### Finding the pressure at which SiGe (zinc blende) reaches a target density

To locate the pressure at which SiGe (zinc blende) attains a density of 4.282 g/cm³ within 0.010 g/cm³, we performed LDA calculations in the unnamed code at several settings. The setup permits computations at 0, 2, 4 and 6 GPa, and no further settings are included in the series.

The search opens with a run at 0 GPa, which gives 4.027 g/cm³.
As the current result is too low and pressure raises the density, the search continues on the side this indicates, with 2 GPa. That run gives 4.118 g/cm³.
A straight line through the last two runs reaches the target at about 5.6 GPa. The nearest available setting is 6 GPa, and there the calculation gives 4.282 g/cm³.
That is close enough to the target, so the search stops at this point, having taken three runs.